This search looks for a crystal with a density of 5.729 g/cm³, within 0.200 g/cm³, among 13 crystals that contain oxygen. Each candidate in turn gets a WC calculation in SIESTA. Below, each candidate appears with its known mean atomic mass.

\begin{tabular}{lr}
\hline
candidate & mean atomic mass (u) \\
\hline
Au2BrO3 (R-3m) & 86.97 \\
Si3Se2O4 (C2) & 34.02 \\
ZrHf2NbO8 (Pmm2) & 55.76 \\
VW3O8 (C2/m) & 60.87 \\
CuCrO2 (R-3m) & 36.88 \\
LuInO3 (C2/m) & 67.56 \\
Ba2SnO4 (I4/mmm) & 65.34 \\
MgZn2O3 (I-4m2) & 33.84 \\
SrVO3 (cubic perovskite) & 37.31 \\
SrBiSbO6 (P312) & 57.15 \\
CsGaSO (Pmm2) & 62.67 \\
TaAlO4 (Pbcn) & 45.32 \\
HgGeO3 (R32) & 64.24 \\
\hline
\end{tabular}

The choice follows a trend in earlier results for crystals that contain oxygen: where the mean atomic mass is higher, the density is mostly higher as well. A calculation on HgGeO3 opens the search and returns 9.004 g/cm³. This is too high, so the next candidate has a lower mean atomic mass: CuCrO2, at 36.88 u. It gives 5.701 g/cm³. With this result, the crystal matches the target, and the search finishes.